The task is to find the thickness of a film with (110) faces at which the ionisation energy of GaCuSe2 (I-42d) reaches 4.78 eV, within 0.01 eV, using PBE calculations in GPAW with local orbitals. Relaxation of the crystal structures had been done beforehand with PBEsol. The available settings were limited to 5.9, 9.8, 13.8 and 17.7 Å.

With the setting at 13.8 Å, the first result is 4.83 eV. The result lies above the target. To find out which way to move, the next run is made at 5.9 Å, which gives 5.08 eV. The wrong direction was taken, so 17.7 Å, on the other side, is tried next. It yields 4.78 eV. With this value inside the tolerance, the search stops after three runs.

The complete set of runs, in the order in which they were made, is given in the table below.

| thickness (Å) | ionisation energy (eV) |
|---|---|
| 13.8 | 4.83 |
| 5.9 | 5.08 |
| 17.7 | 4.78 |